At which biaxial strain in the (0001) plane does the density of Sc4InN5 (R-3m) reach 5.127 g/cm³, to within 0.010 g/cm³? Calculations with PBEsol in VASP answer this. The available settings are 0, +1, +2 and +3 %, and no others.

The search begins at 0 %, which gives 5.280 g/cm³. So far the result is too high. It is known that stretching a crystal usually lowers its density. The search therefore moves to +1 %, which gives 5.201 g/cm³.

The last two runs, joined by a straight line, point to about +1.9 %. The run is made at +2 %, the nearest setting, and gives 5.125 g/cm³. That is within the tolerance, so the search ends here.